## Search over biaxial strain in the (0001) plane for the target minimum optical phonon frequency of GeO2 (P3_121)

The goal is the biaxial strain in the (0001) plane that brings the minimum optical phonon frequency of GeO2 (P3_121) to 102.45 cm⁻¹, with a tolerance of 1.00 cm⁻¹. The runs use SG4 in VASP 6.6.1. Only the settings -3, -1.5, 0, +1.5 and +3 % are available for runs.

The search begins at -1.5 %, with a result of 122.88 cm⁻¹.
The value lies above the target. A single run gives no direction, so we try 0 % next and obtain 117.53 cm⁻¹.
A straight line through the two latest results meets the target near +4.2 %, so the next run uses +3 % and returns 102.90 cm⁻¹.
This lies within the tolerance of the target, so the search ends here.

The table below gives each run in turn, in the order in which it was made.

| strain (%) | min. optical phonon at Γ (cm⁻¹) |
|---|---|
| -1.5 | 122.88 |
| 0 | 117.53 |
| 3 | 102.90 |